## Adjustment of biaxial strain in the (100) plane to reach the required density of NiRu2 (P4/nmm)

At which biaxial strain in the (100) plane does the density of NiRu2 (P4/nmm) come to 11.89 g/cm³, within 0.03 g/cm³? Calculations with PBEsol in VASP answer this. The set of permitted settings is -2, -1, 0, +1 and +2 %. Runs outside this set are not possible.

The search starts at 0 %, which gives 11.60 g/cm³. Status: too low. Because stretching a crystal usually lowers its density, the search moves to −2 %, which yields 11.91 g/cm³. The target of 11.89 g/cm³ is met within tolerance, and the search stops here.